Here, PBEsol calculations in Quantum ESPRESSO locate the biaxial strain in the (001) plane that gives Ti5NiSi2B (Amm2) a density of 4.877 g/cm³ to within 0.009 g/cm³. Only the settings -1, 0, +1 and +2 % are available for this search.

The initial setting is 0 %, and the result is 4.997 g/cm³. So far the result is too high, and stretching a crystal usually lowers its density. The next run therefore uses +1 % and yields 4.939 g/cm³. The last two runs, joined by a straight line, point to about +2.1 %. The search takes +2 %, the nearest available, and obtains 4.881 g/cm³. This result is close enough to 4.877 g/cm³, and the search ends after three runs.